We calculate the mean nearest-neighbour distance of LiBC (P6_3/mmc) with PBEsol in VASP 6.6.1 at several values of the strain along [1-100] under uniaxial stress, and stop when it reaches 1.8396 Å within 0.0003 Å. At present the workflow accepts just the settings -0.5, 0, +0.5 and +1 %.

The first run, at 0 %, gives 1.8381 Å. The result so far is too low. Since stretching a crystal usually moves its atoms apart, the search moves to +0.5 %, which gives 1.8389 Å. By a linear estimate, the target lies at about +0.94 %. The run at +1 %, the nearest available setting, gives 1.8397 Å. That meets the tolerance, and the search for 1.8396 Å ends here.

The following table collects every run from the steps above in the order we carried them out.

```
strain (%)  mean nearest-neighbour distance (Å)
0                                        1.8381
0.5                                      1.8389
1                                        1.8397
```